# Finding the share of C replaced by Ge that gives B4C (Cm) a target formation energy

Using MACE at the MACE-MPA-0 level, we search for the share of C replaced by Ge that brings the formation energy of B4C (Cm) to -0.01 eV/atom within 0.01 eV/atom. The accessible settings are limited to 0, 33.3, 66.7 and 100 %.

Initially, at 66.7 %, the value is 0.14 eV/atom. Above target after one run, the search continues at 100 %, with a result of 0.20 eV/atom. Since the previous step moved away from the target, the search turns to 33.3 %, yielding -0.01 eV/atom. Agreement with the target of -0.01 eV/atom is within the tolerance, which concludes the search after three runs.

The table below collects every run reported here, ordered as carried out.

| share replaced (%) | formation energy (eV/atom) |
|---|---|
| 66.7 | 0.14 |
| 100 | 0.20 |
| 33.3 | -0.01 |